# Screening crystals of space group P6_3/mmc by density

This search looked for a density of 9.318 g/cm³, within 0.300 g/cm³, among 9 crystals of space group P6_3/mmc. The density was computed candidate by candidate with r2SCAN in the unnamed code. Each candidate's mean atomic mass was available in advance and is tabulated here.

| candidate | mean atomic mass (u) |
|---|---|
| Nb4SiC3 | 54.5 |
| YCdGe | 91.3 |
| Hf3Bi | 186.1 |
| Cu3Sn | 77.3 |
| BaNiS3 | 58.4 |
| V4SiC3 | 33.5 |
| Hf4AlN3 | 97.9 |
| Ta4SiC3 | 98.5 |
| Ti2Al | 40.9 |

The choice of candidates followed a trend seen in earlier results for crystals of space group P6_3/mmc: where the mean atomic mass was higher, the density was mostly higher as well.

The first candidate was Nb4SiC3, with a calculated density of 7.194 g/cm³. The result lay below the target. The next candidate, Cu3Sn, had a higher mean atomic mass (77.3 u) and gave 9.142 g/cm³. This crystal met the target, so the search stopped here.